For AlGa2As2P (Imm2), the strain along [001] under uniaxial stress is adjusted until the calculated mean nearest-neighbour distance lies within 0.0005 Å of 2.3982 Å. All runs use PET-OMat-S+D3(BJ) in UPET. Only the settings -1.2, 0, +1.2 and +2.4 % can be computed.

The first run, at 0 %, gives 2.3949 Å. The current result is too low, and stretching a crystal usually moves its atoms apart. The search therefore moves to +2.4 %. Result: 2.4021 Å. A straight line through the two most recent runs puts the target at roughly +1.1 %. The next run uses +1.2 %, the closest possible setting, and yields 2.3983 Å. The result lies within the tolerance, so the search ends here.